# Which of the crystals that contain antimony has the wanted effective electron mass

Which of 8 crystals that contain antimony has an effective electron mass of 0.40 mₑ, within 0.02 mₑ? The effective electron mass is calculated for one candidate at a time. The calculations use PBEsol in VASP 6.6.1.

We start from known values. Earlier calculations give the minimum direct gap of all candidates, listed here.

```
candidate    structure  minimum direct gap (eV)
La2TaSbO8           Cm                      3.5
Al4SbAs3         P-43m                      0.6
Al3InSb3As          Cm                      0.3
Ir2SbAsS2         P2_1                      1.5
Mg4SbNCl2        I-4m2                      0.6
In2Sb2Te3S3         Cm                      0.7
Al3Ga2Sb4As       Imm2                      0.5
Al2GaInSb4          Cm                      0.4
```

Among crystals that contain antimony, a larger minimum direct gap mostly goes with a larger effective electron mass. Earlier results show this. We use it to pick the next candidate.

The first candidate is Mg4SbNCl2. Its effective electron mass comes out at 0.17 mₑ.

The value falls short. So the search moves to a larger minimum direct gap. Next is Ir2SbAsS2, with 1.5 eV. It yields 0.58 mₑ.

That is too high. So the next crystal should have a smaller minimum direct gap. The choice is In2Sb2Te3S3, with a minimum direct gap of 0.7 eV. It gives 0.27 mₑ.

The search ends here without a match. The results so far and the guiding rule place the wanted minimum direct gap between 0.7 eV and 1.5 eV. No untried candidate falls in that range. The closest result came from In2Sb2Te3S3, with 0.27 mₑ.